# The volume per atom of Mg (hcp) as a function of pressure

The question here: at what pressure does the volume per atom of Mg (hcp) reach 20.1 Å³, within 0.1 Å³? We answer it with PBE calculations in SIESTA. Keep in mind that the runs are limited to 0, 1.5, 3 and 6 GPa.

Our first calculation is at 0 GPa, and it gives 22.8 Å³. So far the result is too high. We know that pressure lowers the volume per atom. That points us to 1.5 GPa, and this run gives 22.0 Å³. Going by a straight line through the two latest runs, the target sits at about 5.1 GPa. We run at 6 GPa and obtain 20.1 Å³. That meets the target, so we stop after three runs.